### Choosing the biaxial strain in the (001) plane for a desired density in NiCu4 (C2/m)

The aim of this search is to find the biaxial strain in the (001) plane at which the density of NiCu4 (C2/m) reaches 9.144 g/cm³, within 0.020 g/cm³. The question is answered with EAM calculations in LAMMPS. The calculations are possible at the settings -3, -1.5, 0, +1.5 and +3 % and at no others.

The first calculation, at 0 %, gives 8.914 g/cm³. So far the value is too low. Since stretching a crystal usually lowers its density, the next setting should lie on the side that corrects this, and −3 % was chosen. It gave 9.145 g/cm³. This result lies close enough to the target, so no further runs are needed. A closer estimate follows from interpolating between the runs, which gives about −2.99 % for exactly 9.144 g/cm³.